At which strain along the line at right angles to a shortest lattice vector under uniaxial stress does the ionisation energy of Sn3Se4S2 (single layer) reach 6.193 eV, within 0.007 eV? This is answered here by calculations with PBEsol in GPAW. For reference, the available settings are -2, -1, 0, +1 and +2 %, and no others.

Starting at +1 %, the calculation gives 6.206 eV.

The value is above the target, and a single run cannot tell the direction, so we try -1 % next. The result is 6.130 eV.

The results at -1 % and +1 % fall on either side of the target. A run at 0 %, in between, gives 6.189 eV.

With this, the target of 6.193 eV is reached within the tolerance, and no further runs are needed.

Between the runs made, 6.193 eV is reached at about +0.24 %, according to an interpolation.